We look for the thickness of a film with (110) faces that brings the electron affinity of YScN2 (P4/mmm) to 3.02 eV, to within 0.01 eV, calculating with PBE in VASP. Only the settings 4.7, 7.1, 9.5 and 11.8 Å were available for the calculations.

We start at 4.7 Å, which gives 2.43 eV. Our first run used the outermost setting there is, and the value it gave is too low. That leaves just one side to explore, so we move on to 9.5 Å, which yields 3.01 eV. Since the result now agrees with the target within the tolerance, no further runs are needed.